With SCAN in VASP, 10 crystals that contain nitrogen are calculated one at a time until a net spin moment per atom within 0.06 μB of 1.02 μB is found.

The table below lists the volume per atom of each candidate, taken from earlier calculations.

| candidate | volume per atom (Å³) |
|---|---|
| EuSnN2 (P3m1) | 17.806 |
| Ti3VN4 (Pm-3m) | 9.437 |
| AlFeAsN (P3m1) | 16.050 |
| HfTiCrN3 (I4mm) | 10.092 |
| EuSiN2 (P3m1) | 13.470 |
| NbCrCN (R3m) | 10.038 |
| ZrVN2 (P4/mmm) | 10.957 |
| EuGeN2 (P3m1) | 15.589 |
| TmN (rock salt) | 13.778 |
| ZrHfCrN3 (I4mm) | 11.061 |

The choice is guided by earlier results for crystals that contain nitrogen: in most of them, a larger volume per atom is accompanied by a larger net spin moment per atom. The search starts with HfTiCrN3, which gives 0.31 μB. Too low. Moving to a larger volume per atom, the search takes TmN, whose volume per atom is 13.778 Å³, and obtains 1.00 μB. That identifies the crystal in question, and the search stops here.